Using PET-OMat-S in UPET, we search for the biaxial strain in the (0001) plane that brings the density of Hf3Ti2Ga3 (P6_3/mcm) to 9.43 g/cm³, accepting any result within 0.02 g/cm³. The available settings are -1.6, -0.8, 0, +0.8 and +1.6 %, and any answer must come from this list.

The search begins at −1.6 %, with a result of 9.75 g/cm³.

Our current value was too high. Physics helps here: stretching a crystal usually lowers its density. That fixes the side of the next setting, 0 %, and the run there gave 9.52 g/cm³.

Taking a straight line through the last two runs, we expect the target near +0.63 %. The run at +0.8 %, the nearest setting available, gives 9.42 g/cm³.

That meets the target of 9.43 g/cm³ within the tolerance, which ends the search after three runs.